**Crystals that contain titanium screened for a target density of states near the Fermi level**

The task is to find, among 12 crystals that contain titanium, a crystal with a density of states near the Fermi level of 0.811 states/eV per atom, within 0.030 states/eV per atom. Candidates are calculated one after another with PBEsol in the unnamed code. The table below lists the mean nearest-neighbour distance of every candidate, taken from earlier calculations.

```
candidate   structure  mean nearest-neighbour distance (Å)
TiAl2Rh        Pmc2_1                                2.620
TiAlO3            R3c                                1.898
Hf2TiTaSi4         Pm                                2.518
Ti5Se4           I4/m                                2.582
Ti2CuAg          P4mm                                2.660
ZrTi3N4         Pm-3m                                2.157
TiNb2N3         P-6m2                                2.179
TiTaCu2        P4/mmm                                2.608
TiNb2Ru3       P4/mmm                                2.676
TiAs        NiAs type                                2.576
TiSe2          rutile                                2.469
Ti3Sn            Pmmn                                2.814
```

Among crystals that contain titanium, a larger mean nearest-neighbour distance has mostly been found together with a higher density of states near the Fermi level in earlier results. The search makes use of this. We begin with TiAlO3, which gives 0.496 states/eV per atom. The value is below the target, which points to a larger mean nearest-neighbour distance. Accordingly, TiNb2N3 (mean nearest-neighbour distance 2.179 Å) is calculated and gives 0.396 states/eV per atom. The result for TiNb2N3 moved away from the target, against the rule of thumb, so the mean nearest-neighbour distance is not all that counts. The search continues. Since the value lies below the target, TiAs follows, with its larger mean nearest-neighbour distance of 2.576 Å. It yields 0.818 states/eV per atom. The result falls within the tolerance, and the search among the crystals stops here after three runs.